Screening crystals of the Cu3Au type that contain rhodium by their linear thermal expansion coefficient at 300 K

Here is our question. Which of 12 crystals of the Cu3Au type that contain rhodium has a linear thermal expansion coefficient at 300 K of 10.89 ×10⁻⁶/K, within 0.20 ×10⁻⁶/K? We calculate the linear thermal expansion coefficient at 300 K for one candidate at a time, using PET-OMAD-S in UPET. Here is a table of the shear modulus for all candidates. The values come from earlier calculations.

| candidate | shear modulus (GPa) |
|---|---|
| Rh3Ir | 196.1 |
| PdRh3 | 131.5 |
| CuRh3 | 102.8 |
| NbRh3 | 145.6 |
| RhIr3 | 238.3 |
| AgRh3 | 98.8 |
| Pt3Rh | 85.1 |
| Au3Rh | 30.6 |
| ZrRh3 | 103.9 |
| Al3Rh | 50.4 |
| Pd3Rh | 71.3 |
| TiRh3 | 130.9 |

The shear modulus is a good guide here. For crystals of the Cu3Au type that contain rhodium, earlier results show that a higher shear modulus mostly means a smaller linear thermal expansion coefficient at 300 K. We choose candidates with this in mind.

1. We start with CuRh3. The calculation gives 9.62 ×10⁻⁶/K.
2. This falls short of the target. Next we look for a lower shear modulus. We take Pd3Rh, whose shear modulus is 71.3 GPa. It yields 10.83 ×10⁻⁶/K.

Here we have found the crystal we were looking for. No more candidates need checking.